### Finding the biaxial strain in the (11-20) plane that gives BaPt5 (P6/mmm) a chosen density

The question is which biaxial strain in the (11-20) plane gives BaPt5 (P6/mmm) a density of 16.07 g/cm³, with a tolerance of 0.01 g/cm³. Runs with PBEsol in VASP settle it. Our calculations admit no settings other than -0.5, 0, +0.5 and +1 %.

A first calculation at 0 % returns 16.22 g/cm³.

The value so far is too high. Since stretching a crystal usually lowers its density, the next run moves to +1 %, which gives 16.07 g/cm³. This meets the target 16.07 g/cm³ within the tolerance and ends the search after two runs.